## Screening sheets that contain zirconium for a target band gap

Which of 11 sheets that contain zirconium has a band gap of 1.62 eV, within 0.08 eV? The candidates were calculated one at a time with r2SCAN in VASP to answer this.

Previous calculations supply the mean nearest-neighbour distance for all candidates, listed in the table that follows.

```json
[
  {"candidate": "ZrHf3Se8", "mean nearest-neighbour distance (Å)": 2.67},
  {"candidate": "ZrTiPt2Te4Se4", "mean nearest-neighbour distance (Å)": 2.58},
  {"candidate": "ZrSn2Te4Se2", "mean nearest-neighbour distance (Å)": 2.82},
  {"candidate": "ZrHfSn2S8", "mean nearest-neighbour distance (Å)": 2.54},
  {"candidate": "Zr2BrN2Cl", "mean nearest-neighbour distance (Å)": 2.37},
  {"candidate": "Zr4SeS7", "mean nearest-neighbour distance (Å)": 2.58},
  {"candidate": "ZrSn2SeS5", "mean nearest-neighbour distance (Å)": 2.58},
  {"candidate": "ZrHfPtS6", "mean nearest-neighbour distance (Å)": 2.46},
  {"candidate": "ZrHf2SnSe8", "mean nearest-neighbour distance (Å)": 2.68},
  {"candidate": "ZrTiP2Cl2", "mean nearest-neighbour distance (Å)": 2.49},
  {"candidate": "ZrCl2", "mean nearest-neighbour distance (Å)": 2.62}
]
```

For sheets that contain zirconium, previous results indicate that the band gap is mostly smaller when the mean nearest-neighbour distance is larger, and the search made use of this. Starting with ZrTiPt2Te4Se4, the calculation yields 0.40 eV. Since the result lies below the target, the next candidate has a smaller mean nearest-neighbour distance. It is Zr2BrN2Cl, at 2.37 Å, and it gives 2.08 eV. A linear estimate from the two latest results places the target near a mean nearest-neighbour distance of 2.43 Å, so ZrHfPtS6, whose mean nearest-neighbour distance of 2.46 Å is the closest among those remaining, is next. It gives 1.69 eV. This is the crystal that was sought, and the search ends here.